Among 14 crystals of space group I4/mmm, we look for one whose effective electron mass comes to 1.065 mₑ, allowing 0.030 mₑ. The effective electron mass is obtained with r2SCAN in VASP, candidate by candidate. The table that follows lists the band gap of each candidate, taken from earlier calculations.

| candidate | band gap (eV) |
|---|---|
| CaLi2Ta2O7 | 2.631 |
| Cd4CF4 | 1.673 |
| NaCuO | 1.678 |
| Cs2Rb2Br2O | 0.682 |
| K2CdCl4 | 3.932 |
| Ta2PbBi2O9 | 2.231 |
| Ba3In2O6 | 1.348 |
| KCuO | 1.612 |
| Na2HgSe2 | 1.418 |
| Na2La2Ti3O10 | 2.604 |
| CsCuO | 1.330 |
| Zr2Hf3O10 | 3.978 |
| CaO2 | 3.485 |
| RbCuO | 1.509 |

Previous results for crystals of space group I4/mmm indicate that a larger band gap mostly comes with a larger effective electron mass. Candidates are chosen with this in mind. The first candidate is Cd4CF4, whose effective electron mass comes out at 0.234 mₑ. Below the target as it is, this result calls for a crystal with a larger band gap. The choice falls on Zr2Hf3O10, with 3.978 eV, which gives 1.049 mₑ. That matches the target of 1.065 mₑ within the tolerance, so this is the crystal that was looked for.